Crystals that contain beryllium with a given elastic constant C33

Which of 11 crystals that contain beryllium has an elastic constant C33 of 172 GPa, within 2 GPa? The elastic constant C33 is calculated for one candidate at a time with MACE-MPA-0+D3(BJ) in MACE 0.3.16. From earlier calculations, the candidates have the following formation energies.

\begin{tabular}{lrr}
\hline
candidate & structure & formation energy (eV/atom) \\
\hline
Zn2Be3Cd2S7 & R3m & -0.8261 \\
Be3Cd3Se5S & P3m1 & -0.6038 \\
Be2SiGeP4 & I-4 & -0.3288 \\
Mg3BeO4 & P3m1 & -2.7265 \\
BeCdSeS & P3m1 & -0.6901 \\
BeSnAs2 & R3m & -0.0749 \\
Zn2Be3Cd2Te7 & R3m & -0.2663 \\
Zn3Be2Se2S3 & R3m & -0.8067 \\
Be2SiGeAs4 & I-4 & -0.1715 \\
Zn3Be2HgS6 & P3m1 & -0.7682 \\
ZnBe3Se3S & R3m & -0.8049 \\
\hline
\end{tabular}

The choice is guided by earlier results for crystals that contain beryllium, in which the elastic constant C33 is mostly lower where the formation energy is higher.

The first calculation, of Zn3Be2Se2S3, yields 159 GPa. Since the value is too low, Zn2Be3Cd2S7 follows, with its lower formation energy of −0.8261 eV/atom. The result is 172 GPa. This crystal is therefore the one sought, and the search ends.